The task is to find the strain along [0001] under uniaxial stress at which MgCd5Te3Se3 (P3m1) has a transverse strain of 0.28 %, within 0.03 %. I use PET-OMAD-S in UPET 0.3.1 for the calculations. You can choose among -1, -0.5, +0.5 and +1 %, since these are the settings at which runs can be done.

I begin with +0.5 %, which yields -0.16 %. The value so far is too low. Since a crystal that is stretched in one direction usually shrinks across it, I know which side to search on, and I try -1 % next. It gives 0.30 %. This is within the tolerance of the target, so I stop here after two runs. By interpolation between runs, the setting for exactly 0.28 % is about -0.935 %.